# Locating the biaxial strain in the (010) plane that sets the mean nearest-neighbour distance of WMo3S8 (Imm2)

The aim was to find the biaxial strain in the (010) plane that brings the mean nearest-neighbour distance of WMo3S8 (Imm2) to 2.394 Å, within 0.001 Å. The calculations used PET-OMat-S+D3(BJ) in UPET 0.3.1. Only the settings -1, -0.5, 0, +0.5 and +1 % can be computed.

The starting point was +0.5 %, which gave 2.403 Å. So far the result is too high. It is known that stretching a crystal usually moves its atoms apart. The search therefore moves to 0 %. There the value is 2.399 Å.

A straight line through the last two runs reaches the target at about −0.62 %. The nearest available setting is −0.5 %, which gave 2.396 Å. From the last two runs, a linear estimate puts the target at about −0.83 %. The run at the nearest setting, −1 %, yielded 2.393 Å. This meets the tolerance. In total, the search required four runs.